Finding a crystal with a chosen maximum zone-centre phonon frequency without LO shift among crystals of space group P3m1

Which of 13 crystals of space group P3m1 has a maximum zone-centre phonon frequency without LO shift of 731 cm⁻¹, within 20 cm⁻¹? We calculate the maximum zone-centre phonon frequency without LO shift with PET-MAD-S 1.6 in UPET 0.3.1, one candidate at a time. The mean atomic mass of the candidates is already available and is listed here.

```
candidate   mean atomic mass (u)
CuSbS2                        62
Al3GaIn2N6                    39
Si4Sn3C5                      44
AlGa4BiN6                     50
Cd4Te2SeS                    102
TaAlCN                        58
ScAl2BAs4                     51
Cu3SeS2                       56
MgCdHgS3                      72
Si4Ge7Sn                      62
Al3CuIrMo3                    78
Ga5InAs2N4                    56
Al4In2As5N                    61
```

For crystals of space group P3m1, earlier results point to an opposite trend: a higher mean atomic mass mostly means a lower maximum zone-centre phonon frequency without LO shift. That trend guides our choice.

The first candidate is MgCdHgS3, and its maximum zone-centre phonon frequency without LO shift comes out at 358 cm⁻¹.

The result is below the target. We therefore move to a lower mean atomic mass and try Cu3SeS2 (56 u), which gives 329 cm⁻¹.

Cu3SeS2 did not behave as the rule of thumb suggested: its result moved away from the target. So the mean atomic mass is not the whole story, and we keep searching. We are too low, which points to a crystal with a lower mean atomic mass. With 39 u, Al3GaIn2N6 fits, and it gives 820 cm⁻¹.

A linear estimate from the last two results suggests a mean atomic mass of roughly 42 u. Si4Sn3C5, with 44 u, is the nearest candidate left, and its result is 1491 cm⁻¹.

Here the rule of thumb did not hold, since Si4Sn3C5 moved the result away from the target. The mean atomic mass is only part of the picture, and the search continues. We are too high, which points to a crystal with a higher mean atomic mass. With 51 u, ScAl2BAs4 fits, and it gives 600 cm⁻¹.

Joining the last two results with a straight line points to a mean atomic mass of about 50 u. Among the remaining crystals, AlGa4BiN6 is closest with 50 u. It yields 731 cm⁻¹.

With that, this crystal meets the target of 731 cm⁻¹, and no further candidates need checking.